I ask which of 10 crystals of space group I-4m2 that contain selenium has a mean nearest-neighbour distance of 2.86 Å, within 0.02 Å, and calculate the mean nearest-neighbour distance for one candidate at a time with SevenNet-0 in SevenNet.

For every candidate I already have the mean atomic mass, as the following table shows.

```
candidate     mean atomic mass (u)
Al2CuPSe2                    51.07
GeBiSbSe4                   102.75
Zn3Se2S                      64.36
Sc2TeSe2                     75.09
Cd3Hg2Te4Se                 132.78
Y2TeSe2                      92.67
GeSb2Te2Se2                 104.18
Zn3Te2Se                     88.39
ScGeSbTe2Se2                 93.21
ScGeSbSe4                    79.32
```

Earlier results for crystals of space group I-4m2 that contain selenium show that those with a higher mean atomic mass mostly have a larger mean nearest-neighbour distance, and I use this to guide the choice. GeSb2Te2Se2 comes first and gives 2.90 Å. The value exceeds the target. Next comes GeBiSbSe4, with a lower mean atomic mass of 102.75 u, and it gives 2.86 Å. The search is complete after two runs, since this is the crystal sought.